We look for the pressure that brings the minimum direct gap of AlB2N3 (Amm2) to 2.42 eV, allowing a deviation of 0.01 eV. Each run uses PBE+D3(BJ) in VASP 6.6.1. Runs are possible at 0, 1, 2, 3 and 4 GPa and at no other setting.

The first run, at 0 GPa, gives 2.65 eV. Next comes 1 GPa, which gives 2.55 eV. It is chosen because the first run, made at the extreme setting, gave a value that was too high, so only settings on the opposite side are left to try. A straight line through the last two runs reaches the target at about 2.3 GPa. The nearest available setting is 2 GPa, which gives 2.46 eV. The direction was right, the step too short. A run at 3 GPa, further in the same direction, gives 2.39 eV. The settings 2 GPa and 3 GPa are neighbours, and the target of 2.42 eV lies between their results, but neither result is within the tolerance. The closer of the two is 3 GPa, with 2.39 eV. A straight line between the two results reaches the target at about 2.6 GPa.